Looking for the share of Mg replaced by Zn that puts the lattice parameter a of MgGeO3 (C2/c) at 9.7278 Å to within 0.0060 Å, using PBEsol calculations in Quantum ESPRESSO. The available settings are limited to 0, 25, 50, 75 and 100 %, and the answer must be sought among these.

Starting point 0 %, result 9.6152 Å. Since the first run already used an extreme setting and its value was too low, the search can only move one way. 25 % is next and gives 9.6326 Å. That moved toward the target but fell short, so a run further on at 50 % gives 9.6989 Å. The last step helped but didn't reach the target. Next, 75 %, with 9.7130 Å. Good direction, too small a step. Going further to 100 % gives 9.7271 Å. That is within the tolerance, so the search stops here after five runs.